### Finding the pressure that gives CuPd2Sn (P4/mmm) a chosen density

For CuPd2Sn (P4/mmm), a density of 10.936 g/cm³ is targeted, with a tolerance of 0.020 g/cm³. The pressure is varied, and each setting is calculated with r2SCAN in the unnamed code. Runs could be carried out at 0, 2, 4 and 6 GPa and at no other setting.

The search begins at 0 GPa, which gives 10.687 g/cm³. The last result was too low. The correction follows from the fact that pressure raises the density. The next run was made at 4 GPa. This gave 10.946 g/cm³. The target was 10.936 g/cm³, and this result lies within the tolerance. The search therefore ends.